For 10 crystals of space group P-6m2 that contain nitrogen, a Young's modulus of 489.56 GPa is sought, within 8.00 GPa. One candidate at a time is calculated, using r2SCAN in the unnamed plane-wave code. Earlier calculations give the following values of formation energy for the candidates.

| candidate | formation energy (eV/atom) |
|---|---|
| HfMo3N4 | -0.600 |
| Sc5GaN6 | -1.759 |
| NbMo3N4 | -0.694 |
| TaNb2CN2 | -1.007 |
| ZrNb3N4 | -1.438 |
| VMo3N4 | -0.651 |
| NbW2CN2 | -0.656 |
| ZrTaN2 | -1.559 |
| TaMo3N4 | -0.696 |
| Zr2TaNbN4 | -1.564 |

Earlier results for crystals of space group P-6m2 that contain nitrogen show that those with a higher formation energy mostly have a higher Young's modulus. This is used to guide the choice.

The first candidate is NbW2CN2. Its Young's modulus comes out as 615.98 GPa. This is too high. So a crystal with a lower formation energy is taken next: TaNb2CN2, with -1.007 eV/atom. It gives 499.66 GPa. The result is too high. A lower formation energy is therefore sought. ZrNb3N4 is chosen (-1.438 eV/atom), and it gives 480.36 GPa. The search ends without a match. From the results so far and the search rule, the wanted crystal should have a formation energy between -1.438 eV/atom and -1.007 eV/atom. No untried candidate falls in this range. The closest result was obtained for ZrNb3N4, at 480.36 GPa.